This search aimed to find the pressure that brings the mean nearest-neighbour distance of Al3InN4 (P3m1) to 1.901 Å, within 0.001 Å. All runs used PBEsol in the unnamed plane-wave code. Calculations could be set up at 0, 2, 4, 6 and 8 GPa and at no other settings.

A first run was made at 0 GPa and gave 1.914 Å. Because pressure usually brings the atoms closer together and the last result was too high, the next setting followed directly: 4 GPa. Its run gave 1.901 Å. With that, the target was met and the search was closed.